### Among indium vacancies, a crystal with a given defect formation energy

Among 11 indium vacancies, the aim is to find one with a defect formation energy of 2.50 eV, within 0.20 eV, by calculating the defect formation energy with SevenNet-0 in SevenNet 0.13.0 for one candidate after another.

For each candidate, earlier calculations give the outward shift of the neighbours shown in the table.

| candidate | crystal structure | defect | mean outward shift of neighbours (Å) |
|---|---|---|---|
| Ga2In2AsPN2 | Pm | In vacancy (site 4 of 4), cell of 23 atoms | 0.37 |
| GaIn3N4 | P-43m | In vacancy, cell of 31 atoms | 0.15 |
| In4Au | I4/mmm | In vacancy (12-fold site), cell of 24 atoms | −0.02 |
| ScIn3N4 | P4/mmm | In vacancy (site 2 of 2), −3% biaxial strain in the (001) plane, cell of 31 atoms | 0.09 |
| In2CdO4 | Imma | In vacancy (6-fold site), cell of 27 atoms | 0.25 |
| In4SbP3 | P-43m | In vacancy, cell of 31 atoms | −0.60 |
| In2TeC | R3m | In vacancy (3-fold site), −1% biaxial strain in the (0001) plane, cell of 27 atoms | 0.55 |
| AlIn2N3 | Cm | In vacancy (site 3 of 4), cell of 35 atoms | 0.03 |
| InBP2 | R3m | In vacancy, cell of 27 atoms | −0.38 |
| AlIn4Sb3As2 | R3m | In vacancy (site 3 of 4), cell of 29 atoms | −0.40 |
| Ga2In3As5 | R3m | In vacancy (site 2 of 3), cell of 29 atoms | −0.36 |

For indium vacancies, earlier results indicate that the defect formation energy is mostly higher where the outward shift of the neighbours is larger. The search uses this as a guide.

1. The first candidate is the In vacancy in InBP2, and its defect formation energy comes out as −2.72 eV.
2. Since the result is too low, the next candidate has a larger outward shift of the neighbours. This is the In vacancy in In2CdO4, at 0.25 Å, and it gives 7.82 eV.
3. A straight line through the last two results puts the target at an outward shift of the neighbours of about −0.07 Å. Of those left, the In vacancy in In4Au comes nearest (−0.02 Å), and it gives 0.08 eV.
4. That is too low, so a crystal with a larger outward shift of the neighbours comes next: the In vacancy in GaIn3N4, whose outward shift of the neighbours is 0.15 Å. It gives 6.12 eV.
5. By a linear estimate from the last two results, the target corresponds to an outward shift of the neighbours of about 0.05 Å. The closest remaining candidate, the In vacancy in AlIn2N3 at 0.03 Å, gives 5.39 eV.

The search ends here without a suitable crystal. Its guiding rule, applied to the results obtained so far, points to an outward shift of the neighbours between −0.02 Å and 0.03 Å, yet no remaining candidate lies in this interval. Closest was the In vacancy in In4Au, with 0.08 eV.